### Crystals of space group Pmm2 screened for a target shear modulus

From a set of 11 crystals of space group Pmm2, a crystal with a shear modulus of 57.3 GPa (tolerance 4.0 GPa) is sought. The calculations are carried out with PET-OMat-S in UPET 0.3.1, for one candidate at a time. For each candidate, the mean nearest-neighbour distance is available from earlier work and appears in the table below.

| candidate | mean nearest-neighbour distance (Å) |
|---|---|
| Al6Co2CuPt3 | 2.54 |
| NaScBi2As2 | 2.90 |
| Sr2Cu2SiGe | 2.69 |
| Ta3NbP4 | 2.54 |
| MnCo2Pt | 2.51 |
| Zr2PdPtSiGe | 2.64 |
| FeCoNi2B4 | 1.95 |
| TiNbW2Si4 | 2.58 |
| Ru5Mo3 | 2.69 |
| FeNi2Pd | 2.53 |
| Ta3NbC4 | 2.27 |

The search is guided by earlier results for crystals of space group Pmm2: in these, a larger mean nearest-neighbour distance is mostly accompanied by a lower shear modulus.

1. For the first candidate, FeCoNi2B4, the calculation yields 124.4 GPa.
2. That is too high, so the next candidate has a larger mean nearest-neighbour distance: Ta3NbC4, at 2.27 Å. It gives 114.0 GPa.
3. With the value too high, TiNbW2Si4 is chosen next for its larger mean nearest-neighbour distance of 2.58 Å. The calculation returns 43.5 GPa.
4. A linear estimate from the two most recent results places the target near a mean nearest-neighbour distance of 2.52 Å. The closest remaining candidate is FeNi2Pd (2.53 Å), which yields 80.7 GPa.
5. Too high, so Al6Co2CuPt3 is tried next, with a larger mean nearest-neighbour distance of 2.54 Å. Its result is 56.5 GPa.

The result is within the tolerance, and the search ends with this crystal.